At which thickness of a film with (110) faces does the minimum direct gap of Mg2ZnCdO4 (P4mm) come to 1.891 eV, within 0.009 eV? I tried to answer this with PBEsol calculations in VASP. I could only run the calculations at 4.4, 6.6, 8.8 and 11 Å, so the answer has to come from those settings.

At 4.4 Å, the result is 1.972 eV. At the edge of the available range, the first setting gives a value above the target. The search is thus restricted to one side. Setting 8.8 Å is tried next and yields 1.812 eV.

Since 4.4 Å and 8.8 Å bracket the target, the next run is at 6.6 Å, in between. It gives 1.897 eV. This falls within the tolerance, and I stopped there.

The following table collects each of the runs mentioned so far, from first to last.

| thickness (Å) | minimum direct gap (eV) |
|---|---|
| 4.4 | 1.972 |
| 8.8 | 1.812 |
| 6.6 | 1.897 |